At which biaxial strain in the (0001) plane does the volume per atom of ScNbC2 (R-3m) come to 12.27 Å³, within 0.01 Å³? Calculations with SevenNet-0, performed in SevenNet, are used to answer this. Only the following settings can be evaluated: -0.5, 0, +0.5 and +1 %.

The search begins at 0 %, which gives 12.21 Å³.

At this stage the result is too low. It is known that stretching a crystal usually gives it more volume. The search therefore moves to +1 %, where the value is 12.33 Å³.

The linear estimate based on the last two runs is approximately +0.50 %. The closest setting that can be used is +0.5 %, and it yields 12.27 Å³.

The result agrees with the target of 12.27 Å³ within the tolerance, so no further runs are needed.